Sought here is the strain along [001] under uniaxial stress that gives RuO2 (rutile) a product of resistivity and mean free path of 11.980 ×10⁻¹⁶ Ω m² within 0.030 ×10⁻¹⁶ Ω m². The values come from PBEsol in Quantum ESPRESSO. Sampling is restricted to -1, -0.5, 0, +0.5 and +1 %, with nothing in between.

With 0 % as the starting point, the value is 11.756 ×10⁻¹⁶ Ω m². That is too low, and one run does not show which way to go, so a second run follows at +1 %. It gives 11.982 ×10⁻¹⁶ Ω m². After two runs, +1 % gives 11.982 ×10⁻¹⁶ Ω m², which meets the target of 11.980 ×10⁻¹⁶ Ω m². By interpolation, the setting for exactly 11.980 ×10⁻¹⁶ Ω m² is roughly +0.991 %.